The search concerns 14 crystals that contain silicon, and the goal is a minimum direct gap of 3.069 eV, within 0.200 eV. With WC in Quantum ESPRESSO, the candidates are calculated one at a time. Geometries were taken from an earlier relaxation with PBEsol.

For every candidate the mean atomic mass is known in advance. The values are given below.

| candidate | structure | mean atomic mass (u) |
|---|---|---|
| SiGe | Pm | 50.4 |
| SiGe | P3m1 | 50.4 |
| HfSi2SnO8 | I-4m2 | 40.1 |
| Hf3Si3N8 | P-6 | 52.3 |
| Si11Ge3 | Imm2 | 37.6 |
| Zr3Si3N8 | P-6 | 33.6 |
| Si3SnO8 | P3m1 | 27.6 |
| Si3Ge3N8 | P-6 | 29.6 |
| Ti3Si3N8 | P-6 | 24.3 |
| ZrHf2Si3O12 | P1 | 40.2 |
| Si3Ge3N8 | Pm | 29.6 |
| Si4SnC5 | R3m | 29.1 |
| SiO2 | C222_1 | 20.0 |
| Si2PbC3 | P3m1 | 49.9 |

Among crystals that contain silicon, a higher mean atomic mass has mostly gone together with a smaller minimum direct gap in earlier results, and the search makes use of this.

For HfSi2SnO8, the first candidate, the calculation gives 2.844 eV. Below the target as it is, this result calls for a crystal with a lower mean atomic mass. The choice falls on Si11Ge3, with 37.6 u, which gives 0.364 eV. The result for Si11Ge3 moved away from the target, against the rule of thumb, so the mean atomic mass is evidently not all that counts. The search therefore continues. With the last value too low, SiO2 is taken next, as its mean atomic mass (20.0 u) is lower. The calculation yields 5.696 eV. A linear estimate from the two latest results places the target near a mean atomic mass of 28.7 u. Among the remaining candidates, Si4SnC5 (29.1 u) is closest, and its result is 2.405 eV. A straight line through the last two results puts the target at a mean atomic mass of about 27.3 u. Of the crystals left, Si3SnO8 comes nearest, at 27.6 u, and gives 3.260 eV. With this result inside the tolerance, the search among the crystals stops here.